Problem: find a crystal among 8 crystals that contain lanthanum with a Young's modulus of 156 GPa, within 4 GPa. Method: calculate the Young's modulus with MACE-MPA-0 in MACE, candidate by candidate. For each candidate the volume per atom is already known from earlier calculations:

\begin{tabular}{lr}
\hline
candidate & volume per atom (Å³) \\
\hline
KLaCrO4 (I4mm) & 13.506 \\
LaLuTa2O8 (C2) & 12.994 \\
LaMg (CsCl type) & 31.159 \\
La3Au3As4 (I-43d) & 24.285 \\
LaTaGe2O6 (C2/m) & 15.089 \\
LaIn6 (P4/nbm) & 27.903 \\
LaYBe3As4 (P-6m2) & 23.383 \\
LaSnB12 (P4/mmm) & 10.402 \\
\hline
\end{tabular}

In crystals that contain lanthanum, as earlier results show, the Young's modulus is mostly lower where the volume per atom is larger. This points to which candidate to take.

For the first candidate, LaTaGe2O6, the calculation gives 98 GPa.

The value falls short of the target, which points to a crystal with a smaller volume per atom. LaSnB12 has 10.402 Å³, and its calculation gives 201 GPa.

The linear estimate from the last two results is a volume per atom of about 12.450 Å³. Of the crystals left, LaLuTa2O8, at 12.994 Å³, is nearest, and it gives 159 GPa.

This is the crystal we were looking for, so the search ends here.